The question is which of 12 crystals that contain cadmium has a minimum direct gap of 1.310 eV within 0.100 eV. To answer it, we calculate the minimum direct gap with HSE06@PBE in GPAW 26.7.0, taking the candidates one by one. All crystal structures had first been relaxed with PBE, and the calculations were then carried out on those structures. The mean atomic mass of each candidate is known beforehand and is listed below.

| candidate | structure | mean atomic mass (u) |
|---|---|---|
| Mg3Zn2CdO6 | P3m1 | 34.3 |
| MgCd7Te5Se3 | Cm | 105.4 |
| Sr3Nb2CdO9 | P-3m1 | 47.0 |
| ZnCdW2O8 | P2 | 56.1 |
| CdHgC2S6 | R-3 | 52.9 |
| ZnCd3S4 | P3m1 | 66.4 |
| MgZn2CdTe4 | Cm | 97.2 |
| Cd2SiGeN4 | Pc | 47.7 |
| Zn2Cd3TeSe4 | Cm | 91.1 |
| CdS | P6_3mc | 72.2 |
| CdSb2 | Pna2_1 | 118.6 |
| Zn6Cd2Te2SeS5 | Cmm2 | 69.5 |

Since earlier results for crystals that contain cadmium mostly pair a higher mean atomic mass with a smaller minimum direct gap, we can use the mean atomic mass to steer the search among these candidates. The search opens with ZnCdW2O8, whose calculated minimum direct gap is 4.736 eV. Since the result is too high, CdSb2 comes next. Its mean atomic mass of 118.6 u is higher. The calculation gives 0.981 eV. A linear estimate from the last two results places the target near a mean atomic mass of 113.1 u. Among those left, MgCd7Te5Se3 comes closest with 105.4 u, and the calculation gives 1.272 eV. With this result inside the tolerance, we have found the crystal we were looking for.